This section looks for the biaxial strain in the (0001) plane at which the minimum direct gap of Cd2SeS (R3m) comes to 0.549 eV (to within 0.005 eV). The calculations use PBEsol in GPAW 26.7.0. The choice of settings is limited to -3, -2, -1 and 0 %, and no further values can be calculated.

A first calculation at −1 % yields 0.581 eV.

The result exceeds the target, but it does not tell us which way to go. A second run at −2 % gives 0.549 eV. Since this is close enough to 0.549 eV, the search ends at this point.